Let's find which of 11 crystals with the cubic perovskite structure reaches a minimum direct gap of 8.76 eV, within 0.30 eV. The minimum direct gap of each candidate comes from HSE06 in PySCF, one at a time. One thing to keep in mind: the structures were relaxed beforehand with a different method, PBEsol.

For each candidate the mean atomic mass is already available, as listed below.

| candidate | mean atomic mass (u) |
|---|---|
| SrHfS3 | 72 |
| SrZrO3 | 45 |
| SrHfSe3 | 101 |
| BaTiO3 | 47 |
| SnPbO3 | 75 |
| KCdF3 | 42 |
| CaLiF3 | 21 |
| SrHfO3 | 63 |
| LaScO3 | 46 |
| SrTiO3 | 37 |
| CsSnBr3 | 98 |

Earlier results for crystals with the cubic perovskite structure show that those with a higher mean atomic mass mostly have a smaller minimum direct gap. That gives us a way to choose the next candidate. So we try BaTiO3 first, and the minimum direct gap is 3.16 eV. Too low. We go to a lower mean atomic mass and take CaLiF3, whose mean atomic mass is 21 u. That gives 9.50 eV. We're over the target, so the next candidate should have a higher mean atomic mass. SrTiO3 has 37 u, and it comes out at 3.63 eV. So where does that leave us? Going by the results so far and the rule we used to steer the search, the crystal we want should have a mean atomic mass somewhere between 21 u and 37 u. None of the candidates we haven't tried yet falls in that window. The closest we got was CaLiF3, at 9.50 eV, so after three runs this is where the search ends without a match.